Which of the films with (0001) faces has the wanted surface energy

Which of 8 films with (0001) faces reaches a surface energy of 0.428 J/m², within 0.100 J/m²? PBEsol calculations in VASP test one candidate at a time.

Each candidate's mean nearest-neighbour distance, taken from earlier calculations:

| candidate | crystal structure | film | mean nearest-neighbour distance (Å) |
|---|---|---|---|
| Fe3Sn(0001) | P6_3/mmc | 4.3 Å | 2.45 |
| CaMg2Sb2(0001) | P-3m1 | 7.5 Å | 2.86 |
| Fe3Mo(0001) | P6_3/mmc | 4.0 Å | 2.36 |
| Bi(0001) | R-3m | 15.5 Å | 3.07 |
| GaInO3(0001) | R-3 | 14.1 Å | 1.99 |
| TaSi2(0001) | P6_422 | 4.4 Å | 2.56 |
| Co2Ru(0001) | CdI2 type | 12.2 Å | 2.47 |
| RbSn3(0001) | P6_3/mmc | 8.1 Å | 3.12 |

Earlier results for films with (0001) faces show that a larger mean nearest-neighbour distance mostly goes with a lower surface energy, which guides the choice.

First candidate: TaSi2(0001), with a surface energy of 2.415 J/m². This is too high. The next candidate should have a larger mean nearest-neighbour distance. RbSn3(0001), at 3.12 Å, gives 0.258 J/m². A straight line through the last two results puts the target at a mean nearest-neighbour distance of about 3.08 Å. Of those left, Bi(0001) comes nearest (3.07 Å) and gives 0.301 J/m². Since the result falls short of the target, the next candidate is chosen with a smaller mean nearest-neighbour distance. This is CaMg2Sb2(0001), with a mean nearest-neighbour distance of 2.86 Å, and its calculation yields 0.590 J/m². Outcome: none. By the search rule and the results so far, the mean nearest-neighbour distance should lie between 2.86 Å and 3.07 Å. No remaining candidate has a mean nearest-neighbour distance in that interval. The nearest value came from Bi(0001) (0.301 J/m²).